### Setting the biaxial strain in the (001) plane to get the target volume per atom for TaWMo2Si8 (I-4m2)

The question was what biaxial strain in the (001) plane brings the volume per atom of TaWMo2Si8 (I-4m2) to 14.082 Å³, give or take 0.020 Å³. I searched for the answer with CHGNet 0.3.0 in the chgnet package. Of all the settings, only 0, +1, +2 and +3 % are open to me for runs.

Starting at 0 %, I got a value of 13.871 Å³. The last result was too low, and since stretching a crystal usually gives it more volume, +2 % was the sensible next setting. That run gave 14.094 Å³. This meets the target of 14.082 Å³ within the tolerance, and I ended the search after two runs.